Search over biaxial strain in its plane for a target band gap in Sb4Te3Se3 (single layer)

For Sb4Te3Se3 (single layer), the biaxial strain in its plane was sought at which the band gap equalled 0.680 eV to within 0.010 eV. All runs used r2SCAN in VASP. Runs were restricted to 0, +1.5, +3 and +4.5 %.

The starting point was 0 %. The result was 0.841 eV.

The initial setting was at one end of the range, and the result was too high. All remaining candidates lay on one side of it. The next run used +1.5 % and gave 0.754 eV.

A straight-line estimate through the last two results gave roughly +2.8 %. Rounded to the nearest available setting, +3 %, this yielded 0.679 eV.

The result met the target of 0.680 eV within the tolerance, so no further runs were made.